**Finding the biaxial strain in the (111) plane that brings ZnS (zinc blende) to a chosen in-plane stress**

At which biaxial strain in the (111) plane does the in-plane stress of ZnS (zinc blende) reach 2.1 GPa, within 0.3 GPa? Calculations with PBE in VASP 6.6.1 answer this. Each candidate setting must come from this list: -2, -1, +1 and +2 %.

A first calculation at +2 % yields 2.7 GPa.

The value so far is too high. Since more stretching needs more tensile stress, the next run moves to +1 %, which gives 1.4 GPa. Between +1 % and +2 %, which are adjacent settings, the result passes through 2.1 GPa somewhere, but neither setting lands close enough. +2 % gets nearest, at 2.7 GPa. A straight-line estimate places the crossing at about +1.5 %.